Of 14 films with (010) faces, one with an ionisation energy of 7.70 eV, within 0.09 eV, is sought. Each candidate is calculated in turn with PBEsol+D3(BJ) in GPAW. Structural relaxation was done separately, with PBEsol. Band gap of the candidates, from earlier calculations:

```
candidate        crystal structure                   film  band gap (eV)
BaCSNCl(010)                P2_1/m                  9.1 Å          3.949
Al2In2BAs5(010)                 Cm                  7.9 Å          0.841
CaH2(010)                     Pnma                  7.1 Å          2.959
CsPbBr3(010)                  Pnma                  9.1 Å          3.147
Al3InAs4(010)                   Cm                 10.2 Å          0.761
Ga2InAsP2(010)                Imm2                  4.0 Å          1.200
ZnCd2SeS2(010)                Imm2                 18.2 Å          1.325
MgCdSe2(010)                Pmn2_1                  8.5 Å          2.117
Ca2HF3(010)                      –  7 Å, H at the surface          4.656
Li5BrCl4(010)                 Immm                  5.1 Å          5.399
NaLiH4N2(010)                 Fdd2                  8.4 Å          2.338
CaF2(010)                     Pnma                  8.9 Å          6.585
Ga3SbAs2(010)                 Imm2                 12.3 Å          0.571
GeTe2O6(010)                P2_1/c                  6.9 Å          2.641
```

For films with (010) faces, earlier results indicate that band gap and ionisation energy mostly rise together: a larger band gap usually means a higher ionisation energy. The next candidate is picked on this basis. Starting with BaCSNCl(010), the ionisation energy comes out as 5.71 eV. Since the last result is too low, the next candidate has a larger band gap: Li5BrCl4(010), at 5.399 eV, giving 6.13 eV. Too low, so a crystal with a larger band gap is next: CaF2(010), with band gap 6.585 eV. It gives 7.70 eV. The result matches the target 7.70 eV, so this is the crystal looked for. The search stops after three runs.